Which of the crystals of space group P3m1 has the wanted volume per atom

We search 11 crystals of space group P3m1 for a volume per atom of 20.807 Å³, allowing 0.700 Å³. The candidates are calculated one after another with PBE, using VASP.

Each candidate's mean atomic mass is already available, as the table shows.

| candidate | mean atomic mass (u) |
|---|---|
| CsAu3SbCl | 146.84 |
| Al3InAs2N2 | 46.70 |
| AlIn3As4 | 83.89 |
| Ti3Ta3Al2C4 | 65.70 |
| ZrHfSiO6 | 43.75 |
| Ti3WCN3 | 47.68 |
| SiSn | 73.40 |
| SiPbC2 | 64.83 |
| In2PN | 68.66 |
| Zn8SeS7 | 51.65 |
| ZnCd2HgSe2S2 | 89.11 |

For crystals of space group P3m1, earlier results show that mean atomic mass and volume per atom mostly rise together: a higher mean atomic mass usually means a larger volume per atom. The choice follows from this.

The search starts with SiSn, which gives 27.817 Å³. Since the value is too high, we choose Ti3WCN3, whose mean atomic mass is lower, at 47.68 u. Its result is 10.198 Å³. A straight line through the last two results puts the target at a mean atomic mass of about 63.17 u. Among the remaining candidates, SiPbC2 comes nearest, with 64.83 u, and gives 14.436 Å³. The value falls short of the target, which points to a crystal with a higher mean atomic mass. In2PN has 68.66 u, and its calculation gives 20.989 Å³. The search is therefore complete after four runs, and this crystal is the answer.